### Search over biaxial strain in the (001) plane for a chosen density of MnFeCo2Ni4 (Pmm2)

Target: a density of 9.274 g/cm³ for MnFeCo2Ni4 (Pmm2), within 0.020 g/cm³. Setting varied: biaxial strain in the (001) plane. Each run is calculated with PBEsol in VASP. Only the settings -4.5, -3, -1.5 and 0 % are supported for runs.

At 0 %, the first run yields 9.016 g/cm³. It is known that stretching a crystal usually lowers its density. As the value so far is too low, -1.5 % is the appropriate next setting. It yields 9.135 g/cm³. The last two runs define a straight line that meets the target at about -3.3 %. The nearest possible setting, -3 %, yields 9.265 g/cm³. With this result inside the tolerance, the workflow finishes after three runs.